The question here is which of the 11 films with (010) faces comes to an electron affinity of 4.07 eV, to within 0.09 eV. Calculations are done one candidate at a time, with PBEsol in VASP 6.6.1.

For each candidate, the band gap is already known from earlier calculations and is given here.

\begin{tabular}{lrrr}
\hline
candidate & crystal structure & film & band gap (eV) \\
\hline
AlH3(010) & Pnnm & 11.0 Å & 2.75 \\
ScTaO4(010) & P2/c & 11.4 Å & 3.96 \\
Si7Sn(010) & Cmm2 & 4.8 Å, H-capped & 0.65 \\
Si7C(010) & Cm & 3.6 Å & 0.69 \\
Al2SiGeO7(010) & Cm & 3.9 Å & 1.18 \\
Ga4Sb2AsP(010) & Cm & 10.3 Å & 0.60 \\
Ga5AsP4(010) & Cm & 3.9 Å & 1.70 \\
Li2HfO3(010) & C2/c & 13.4 Å & 3.12 \\
Al2Se3(010) & Cc & 10.0 Å & 1.75 \\
LaCO(010) & C2/m & 7.9 Å & 2.71 \\
OsP2(010) & Pnnm & 14.7 Å & 0.46 \\
\hline
\end{tabular}

For films with (010) faces, earlier results link a larger band gap to a smaller electron affinity in most cases, so candidates were chosen with this in mind.

First candidate: ScTaO4(010), 3.07 eV. The value is below the target, so LaCO(010) is chosen for its smaller band gap of 2.71 eV. Its result is 1.84 eV. The result for LaCO(010) moved away from the target, against the rule of thumb, so band gap does not decide the matter on its own. The search continues. As the result falls short of the target, the next candidate has a smaller band gap. OsP2(010) (0.46 eV) yields 4.97 eV. Taking the last two results as points on a straight line places the target at a band gap near 1.11 eV. With 1.18 eV, Al2SiGeO7(010) is the nearest remaining candidate. It gives 4.55 eV. On a linear estimate the target corresponds to a band gap of about 2.00 eV. Among those left, Al2Se3(010) lies closest with 1.75 eV. Its result is 4.15 eV. As this is close enough to the target of 4.07 eV, no further crystals were examined.